For Sn4PbSe5 (I4/mmm), the density is to be brought to 6.18 g/cm³ within 0.02 g/cm³ by choosing the biaxial strain in the (001) plane. Runs use r2SCAN in VASP 6.6.1. Runs are possible only at -1.2, 0, +1.2 and +2.4 %.

The first run, at 0 %, gives 6.46 g/cm³. The value so far is too high. Since stretching a crystal usually lowers its density, the next setting is +2.4 %, on the side this points to. It gives 6.18 g/cm³. This is close enough, and the search ends.